The minimum direct gap of Ga8Te2Se5S (P3m1) was calculated with GPAW at the HSE06@PBE level for several values of the strain along [11-20] under uniaxial stress, until a value of 1.020 eV was reached within 0.005 eV. The crystal structures had been relaxed beforehand with PBE+D3(BJ). The search is limited to the values -1.5, -1, -0.5 and 0 %, at which calculations can be performed.

At -0.5 %, a value of 0.988 eV was obtained. A second run at 0 % was made to determine the direction, since the first value was too low. It yielded 1.020 eV. With this value, the target is reproduced within the tolerance, and the search was terminated.